For 15 crystals of 5 elements, the question is which one reaches a band gap of 0.886 eV within 0.050 eV. One candidate after another is calculated with PBE+D3(BJ), using CP2K 2026.2.

Each candidate's formation energy, from earlier calculations, appears in the table below.

```
candidate       structure  formation energy (eV/atom)
AlGa3In2Sb2As4         Cm                     -0.1805
Al3GaIn4Se6S2        P3m1                     -0.5884
LiH4C3N3O4            P-1                     -0.8937
Al3Ga3Sb3As2P        P31m                     -0.2256
Na4MgTe2BrCl         I4mm                     -1.2339
Al3Ga3Sb3AsP2        P31m                     -0.2359
Zn6Cd2Te2SeS5        Cmm2                     -0.6764
Ca8SbAsP2I4           P-1                     -1.5560
Zn3CdTe2SeS            Cm                     -0.5284
Al2In2SbAs2P         Pmm2                     -0.2350
AlGaIn2Sb3As         Amm2                     -0.0885
Zn2Hg2Te2SeS         Pmm2                     -0.3292
Cd2Hg2Te2SeS         Pmm2                     -0.2901
Sb2As2Te3SeS2         P-1                     -0.1280
Al3GaB4As4N4        P-6m2                     -0.0719
```

Previous results show a trend within crystals of 5 elements: a higher formation energy mostly goes with a smaller band gap. The search uses this to choose. The first candidate is Zn2Hg2Te2SeS, with a calculated band gap of 0.000 eV. A lower formation energy is needed after this low result, and Zn6Cd2Te2SeS5, at -0.6764 eV/atom, is calculated next, giving 0.898 eV. That crystal meets the target of 0.886 eV, and the search stops here.